The density of Li4GaBSb2 (R-3m) depends on the pressure. We seek the setting that gives 4.406 g/cm³, within 0.030 g/cm³, using calculations with PBE in the unnamed code. The search is restricted to the settings at which runs can be performed, namely 0, 1.5, 3 and 6 GPa.

The calculation at 6 GPa, our starting point, gives 4.813 g/cm³.

Because pressure raises the density, a result that is too high tells us on which side of the current setting to look. The next run uses 1.5 GPa and yields 4.395 g/cm³. The result therefore meets the target within the tolerance. In total, two runs were needed.